A crystal with a chosen Young's modulus among crystals that contain platinum

Which of 13 crystals that contain platinum has a Young's modulus of 113.18 GPa, within 3.00 GPa? Each candidate is calculated in turn. The calculations use EAM in LAMMPS 22 Jul 2025.

Each candidate already has a calculated mean nearest-neighbour distance. The values are as follows.

| candidate | mean nearest-neighbour distance (Å) |
|---|---|
| NiCu2Pt (R-3m) | 2.5280 |
| Fe3Ni4Pt (P4/mmm) | 2.4833 |
| Fe2CoNi3Pt2 (Pmmm) | 2.5393 |
| FeCo3Ni3Pt (C2/m) | 2.5127 |
| FeNiPdPt (P2/m) | 2.6034 |
| Al6CuPt (P4/mmm) | 2.7620 |
| Ta8Ni3Pt (P422) | 2.5667 |
| TiCu4Pt (F-43m) | 2.5191 |
| Fe2NiPt (I4/mmm) | 2.5469 |
| PdPt3 (Cu3Au type) | 2.7626 |
| CoNi2Pt (P4mm) | 2.4947 |
| Au3Pt3WMo (I4mm) | 2.8026 |
| Pt4W (I4/m) | 2.7887 |

Earlier results cover crystals that contain platinum. In them, a lower Young's modulus usually accompanies a larger mean nearest-neighbour distance. That trend guides which candidate comes next.

The opening candidate is Fe2CoNi3Pt2, with a result of 148.43 GPa.

The result is above the target. So a crystal with a larger mean nearest-neighbour distance comes next: Al6CuPt, at 2.7620 Å. It yields 113.19 GPa.

That is the crystal looked for. No further candidates are needed.